# A target Young's modulus among crystals that contain sulfur

This search covers 12 crystals that contain sulfur. The target is a Young's modulus of 13 GPa, within 2 GPa. r2SCAN+D3(BJ) calculations in VASP are run for one candidate at a time.

For each candidate, the formation energy is already available from earlier calculations. These values are collected in the following table.

```
candidate         formation energy (eV/atom)
W3SeS5 (Cm)                           -0.918
AgCSN (P2_1/m)                         0.193
Si3GeS8 (I-42m)                       -0.688
Ga2SeS (Cm)                           -0.671
HfTiS4 (P3m1)                         -1.708
TaS2 (CdI2 type)                      -1.244
HfSnS4 (P3m1)                         -1.236
SiGeS4 (I4_1/a)                       -0.610
Sr4SeS3 (Pm-3m)                       -2.505
ZrSeS (P2/m)                          -1.719
Al4TeSeS2 (P3m1)                      -0.775
MoTeS (P6_3mc)                        -0.626
```

Among crystals that contain sulfur, a higher formation energy mostly goes with a lower Young's modulus. The search uses this rule to choose the next candidate.

We start with SiGeS4. The calculation gives 53 GPa. The target is lower than this result. A candidate with a higher formation energy is therefore chosen. AgCSN, at 0.193 eV/atom, gives 13 GPa. This crystal fulfils the target of 13 GPa. The search is complete.